## Search among crystals of space group Pmmm for a prescribed maximum atomic spin moment

Which of 13 crystals of space group Pmmm has a maximum atomic spin moment of 1.2 μB within 0.1 μB? To answer this, the maximum atomic spin moment was calculated candidate by candidate using PBE in GPAW. Values of the mean nearest-neighbour distance from earlier calculations are collected below for all candidates.

| candidate | mean nearest-neighbour distance (Å) |
|---|---|
| CoCuPt2 | 2.6588 |
| Fe2CoCu | 2.5011 |
| ScCrB4 | 1.9373 |
| FeCoNiPt | 2.5806 |
| MnZnNi2 | 2.5189 |
| MnNi3 | 2.4893 |
| MnRu3 | 2.6245 |
| FeCoPt2 | 2.6798 |
| NbV2WO8 | 1.9783 |
| NbV2MoO8 | 1.9779 |
| Fe3Ni3Si2 | 2.4675 |
| HfTiMo2O8 | 2.0268 |
| Co2NiPt | 2.4704 |

Among crystals of space group Pmmm, a larger mean nearest-neighbour distance has mostly gone with a larger maximum atomic spin moment in earlier results, and the selection was made accordingly.

First, MnNi3 was calculated. The result is 3.2 μB. To lower the result, a candidate with a smaller mean nearest-neighbour distance was selected: ScCrB4, with 1.9373 Å. It gives 1.2 μB. This crystal is the one sought, and the search ends after two runs.